At what biaxial strain in the (001) plane does the density of B2PN (P-4m2) reach 3.207 g/cm³, within 0.008 g/cm³? We answer this with calculations using PBE+D3 in CP2K. Only the following settings are available for runs: -2.4, -1.6, -0.8 and 0 %.

Starting at 0 %, we find 3.192 g/cm³. The value so far is too low. Since stretching a crystal usually lowers its density, the next setting should be -0.8 %. The run at -0.8 % gives 3.233 g/cm³. The available settings -0.8 % and 0 % are neighbours, and the target of 3.207 g/cm³ lies between their results, yet neither result is within the tolerance. The closest of the two is 0 %, with 3.192 g/cm³. A straight line between the two results reaches the target at about -0.29 %.